At which thickness of a film with (001) faces does the minimum direct gap of NaBF4 (Cmcm) come to 8.11 eV, within a tolerance of 0.02 eV? This is established through calculations with PBEsol using VASP 6.6.1. The crystal structures used in these calculations had previously been relaxed with r2SCAN. For this purpose, computations are limited to the values 3.5, 6.9, 10.4 and 13.8 Å.

At 13.8 Å, the first run produces a value of 8.18 eV. The search began at the edge of the range of settings, where the computed value proved too high. All remaining candidates lie on a single side, and among them 6.9 Å is examined next, with a result of 8.12 eV. The result is therefore close enough to the target of 8.11 eV, and the search ends after two runs.